This section determines, by calculation with PET-MAD-S 1.6+D3(BJ) in UPET, the strain along [001] under uniaxial stress that gives Ca4ZnO5 (I4/mmm) a uniaxial stress of 5.66 GPa to within 0.60 GPa. At settings other than -3, -1.5, +1.5 and +3 %, no runs could be done.

The first run, at -3 %, gives -7.60 GPa. The current result is too low, and more stretching needs more tensile stress. This fixes the side on which the next setting is chosen. At -1.5 % the calculation gives -3.47 GPa.

A linear estimate from the last two results places the target near +1.8 %. The run is made at +1.5 %, the closest available setting, and yields 2.93 GPa. A straight line through the last two runs reaches the target at about +2.8 %. The nearest available setting is +3 %, which gives 5.36 GPa. The result therefore agrees with the target of 5.66 GPa within the tolerance, and no further run is needed.